# Target density of TaSiSnC (Pmm2) reached through the pressure

The pressure at which the density of TaSiSnC (Pmm2) reaches 8.58 g/cm³, within 0.03 g/cm³, is sought by calculations with PET-OMat-S in UPET. Calculations are available for 0, 2.5, 5, 7.5 and 10 GPa only.

A first run at 0 GPa gives 8.25 g/cm³.

So far the value is too low. 5 GPa is tried next, since pressure raises the density. It gives 8.57 g/cm³.

The target is thus met within the tolerance after two runs.